I am searching for the biaxial strain in the (0001) plane that brings the volume per atom of Cd4As2S (P3m1) to 27.2 Å³, within 0.1 Å³. Each run is a PBEsol calculation in the unnamed code. For this, I am restricted to runs at -3, -2, -1 and 0 %.

I started at 0 % and got 28.5 Å³.

The current value is too high, and stretching a crystal usually gives it more volume. That points me to -1 %, which came out at 28.1 Å³.

Drawing a straight line through the last two points puts the target near -3.3 %. At -3 %, the nearest available, the result is 27.2 Å³.

That matches 27.2 Å³ within tolerance. Done.